For NaCaLaI6 (P312), the thickness of a film with (11-20) faces that brings the mean nearest-neighbour distance to 3.06 Å within 0.01 Å was sought through calculations with PBE in VASP 6.6.1. No settings other than 4, 7.9, 11.9 and 15.9 Å can be used in the calculations.

A first run was made at 4 Å and gave 3.03 Å.

Since the first run, at the outermost setting, gave too low a value, only one direction was left open. Accordingly, 11.9 Å was examined next, and 3.10 Å was obtained.

Since the target falls between the values obtained at 4 Å and 11.9 Å, the next run was placed at 7.9 Å, giving 3.06 Å.

With this, the target was reached to within the tolerance after three runs in total.